Calculations with LDA in Quantum ESPRESSO 7.5 were run to find the biaxial strain in the (001) plane that brings the maximum atomic spin moment of TiCrCN (Cm) to 1.105 μB, within 0.010 μB. Structural relaxation preceded the calculations and was done with PBEsol. At present, runs can be set up at -1.5, -0.75, 0, +0.75 and +1.5 % only.

A first run at -0.75 % results in 1.191 μB. One run leaves the direction open, and the value is too high. The second run, at +0.75 %, gives 1.317 μB.

The last two runs, joined by a straight line, point to about -1.77 %. Taking the nearest setting, -1.5 %, gives 1.109 μB. This lies within the tolerance, and the search ends here.

In the table that follows, each run is given in the order in which it was performed.

\begin{tabular}{lr}
\hline
strain (\%) & max. spin moment of an atom (μB) \\
\hline
-0.75 & 1.191 \\
0.75 & 1.317 \\
-1.5 & 1.109 \\
\hline
\end{tabular}